The search covers 8 crystals of space group I-4m2. The goal is an effective hole mass within 0.10 mₑ of 2.90 mₑ, computed with PBE in VASP for one candidate after another.

From earlier calculations, the candidates have the following band gaps:

```
candidate,band gap (eV)
NaAlH4,2.23
MgScTe2I,0.95
YSc2AlN4,0.45
YTi2TaO8,2.69
YTaSi2O8,3.34
Li2TiPbO4,0.37
Zn5TeS4,0.94
ScAl2Ga4InN8,1.69
```

Among crystals of space group I-4m2, a larger band gap has mostly gone with a larger effective hole mass in earlier results, and the search uses this. We begin with Zn5TeS4. Its effective hole mass comes out as 0.48 mₑ. Since the value falls short of the target, we pick YTi2TaO8, with a larger band gap of 2.69 eV. Its result is 3.96 mₑ. A straight line through the two latest results reaches the target at a band gap near 2.16 eV. NaAlH4 has the closest band gap of the remaining crystals, 2.23 eV, and yields 0.92 mₑ. The search is complete without a hit. Its guiding rule, applied to the results, places the band gap of the wanted crystal between 2.23 eV and 2.69 eV. All untried candidates fall outside this window. The closest value, 3.96 mₑ, was found for YTi2TaO8.